Finding the biaxial strain in the (001) plane that gives Pt (fcc) a target Fermi velocity

We look for the biaxial strain in the (001) plane that brings the Fermi velocity of Pt (fcc) to 4.405 ×10⁵ m/s, allowing a deviation of 0.006 ×10⁵ m/s. Each run uses LDA in FLEUR. All crystal structures had first been relaxed with PBEsol, and the calculations start from these. We are restricted to runs at -1.2, 0, +1.2 and +2.4 %.

The search begins with a run at 0 %, which gives 4.389 ×10⁵ m/s. Since the result is too low and one point alone does not give a direction, a second run follows at -1.2 %. The result is 4.403 ×10⁵ m/s. No more runs are needed, since this result is within the tolerance of the target.